Target: a density of states near the Fermi level of 1.272 states/eV per atom, within 0.020 states/eV per atom, among 10 films that contain silicon. Each candidate is calculated separately with PBE in VASP.

For each candidate, the mean nearest-neighbour distance from earlier calculations is as follows.

```
candidate,crystal structure,film,mean nearest-neighbour distance (Å)
CoRuSi2(100),P2_1,13.8 Å,2.3248
Ni2RuSi6(110),Immm,12.7 Å,2.3307
CoIrSi4(101),P4/mmm,6.4 Å,2.3105
HfTi2TaSi4(010),–,"10 Å, Ta at the surface",2.5023
BaY2Si3(100),–,"8 Å, Y at the surface",2.7881
TiRuSi(001),Pnma,7.2 Å,2.4305
La2CdSi(010),Amm2,6.8 Å,2.9140
TiNiSi(001),Pnma,14.1 Å,2.3988
BeAlNi3Si(010),–,"12 Å, Si at the surface",2.3352
NiPtSi2(010),–,"12 Å, Pt at the surface",2.3355
```

For films that contain silicon, earlier results indicate that the density of states near the Fermi level is mostly higher when the mean nearest-neighbour distance is larger. This is used to select candidates.

Starting with TiNiSi(001) gives 0.702 states/eV per atom. This is too low, so a crystal with a larger mean nearest-neighbour distance is next: BaY2Si3(100), with a mean nearest-neighbour distance of 2.7881 Å. It gives 1.079 states/eV per atom. The value is below the target. The next candidate, La2CdSi(010), has a larger mean nearest-neighbour distance (2.9140 Å) and gives 1.283 states/eV per atom. This is within the tolerance of the target, so this crystal is the one sought.